Our task is to find the strain along [100] under uniaxial stress at which Li4BrCl3 (Cmmm) has a mean nearest-neighbour distance of 2.5888 Å, within 0.0010 Å. We shall do this by running PBE calculations in VASP 6.6.1. We are limited to a fixed set of settings here, namely -3, -2, -1 and 0 %, so no other values can be chosen.

At -3 %, the first run comes out at 2.5743 Å.

With the value currently too low, we can use the fact that stretching a crystal usually moves its atoms apart. This points us to -2 %, which gives 2.5861 Å.

We are getting closer, but not yet there. Going further, to -1 %, gives 2.5924 Å.

No setting meets the tolerance. The target of 2.5888 Å falls between the results for -2 % and -1 %, which are next to each other in the list of settings. Of these, -2 % comes closest, giving 2.5861 Å. Drawing a straight line between the two results suggests the target would be reached at roughly -1.6 %.